The goal is a band gap of 3.97 eV, within 0.03 eV, for AlN (wurtzite), and the setting we vary is the isotropic strain. All runs use PBE in the unnamed plane-wave code. The settings open to us are 0, +0.6, +1.2, +1.8, +2.4 and +3 %, and no runs are possible in between.

The search begins at +1.2 %, where the value is 3.73 eV. Because the result is too low and the trend is not yet known, a second calculation follows at +3 %, with 3.30 eV. The linear estimate from the last two runs is about +0.20 %. The closest setting we can use is 0 %, which yields 4.03 eV. The target now lies between the results at 0 % and +1.2 %, so the next run is at +0.6 %, between the two. It gives 3.88 eV. Between the neighbouring settings 0 % and +0.6 % the result passes the target of 3.97 eV, yet neither of them lands within the tolerance. The closest we can get is 0 %, which gives 4.03 eV. A linear estimate between the two places the target at about +0.24 %.